We look among 13 crystals of space group R3 for one with a band gap of 1.50 eV, within 0.20 eV. The band gap is calculated with r2SCAN in the unnamed code, one candidate after another. Earlier calculations provide the volume per atom of every candidate. These values are collected in the following table.

```
candidate    volume per atom (Å³)
Ga5InN6                    12.008
YAlGaInO6                  10.661
LaSc2AlO6                  11.986
Pt4Bi3Sb5                  24.005
Pt4BiSb7                   23.279
Zn4SiGe3O12                 9.203
Co3TeO6                    10.672
Y3AlO6                     12.613
Ni3TeO6                    10.343
Ce2CdSnO6                  15.011
AlGaIn2S6                  19.923
LaScFeBiO6                 12.932
ZnIn2SnO6                  12.052
```

The search is guided by a trend seen in earlier results for crystals of space group R3, namely that those with a larger volume per atom mostly have a smaller band gap.

Our first calculation is for LaSc2AlO6, and the result is 4.78 eV. The result lies above the target, and we therefore turn to a crystal with a larger volume per atom: Pt4BiSb7, whose volume per atom is 23.279 Å³. It gives 0.00 eV. A straight line through the last two results puts the target at a volume per atom of about 19.735 Å³. Of the candidates left, AlGaIn2S6 comes nearest, at 19.923 Å³, and it gives 1.50 eV. This crystal therefore meets the target of 1.50 eV within the tolerance, and the search ends after three runs.